Among 8 crystals of space group R-3m, which one has a linear thermal expansion coefficient at 300 K of 15 ×10⁻⁶/K, within 1 ×10⁻⁶/K? PET-OMAD-S calculations in UPET 0.3.1 are run for one candidate at a time. Earlier calculations give the bulk modulus of each candidate:

```
candidate  bulk modulus (GPa)
ZrV2B6                    236
ZrTa2B6                   258
RbScSe2                    42
ZrNb2B6                   252
LiAlO2                    140
Sb                         38
LiCoO2                    156
YMg2B6                    155
```

For crystals of space group R-3m, earlier results indicate that the linear thermal expansion coefficient at 300 K is mostly smaller where the bulk modulus is higher. The search uses this to decide which candidate to try.

Run 1 is ZrV2B6. Its linear thermal expansion coefficient at 300 K comes out as 6 ×10⁻⁶/K.

Too low. Next is a crystal with a lower bulk modulus, RbScSe2 at 42 GPa. Result: 18 ×10⁻⁶/K.

This is too high. The next candidate is LiAlO2, whose bulk modulus is higher, at 140 GPa. It gives 13 ×10⁻⁶/K.

Status: no match. Expected bulk modulus range: 42 GPa to 140 GPa, from the results so far and the search rule. Untried candidates in this range: none. Closest result: LiAlO2, with 13 ×10⁻⁶/K.